Using PET-OMAD-S in UPET, the pressure is varied until the volume per atom of LuNiSb (half-Heusler) lies within 0.07 Å³ of 18.50 Å³. Only the settings 0, 2, 4 and 8 GPa were available for the runs.

The search begins at 0 GPa, with a result of 19.89 Å³. With the value too high, the choice of the next setting follows from the fact that pressure lowers the volume per atom. It is 4 GPa, with a result of 19.14 Å³.

A straight line through the last two runs reaches the target at about 7.4 GPa. The nearest available setting is 8 GPa, which gives 18.53 Å³. This is within the tolerance, and the search ends after three runs.

The table that follows gives every run in the sequence in which it was carried out.

| pressure (GPa) | volume per atom (Å³) |
|---|---|
| 0 | 19.89 |
| 4 | 19.14 |
| 8 | 18.53 |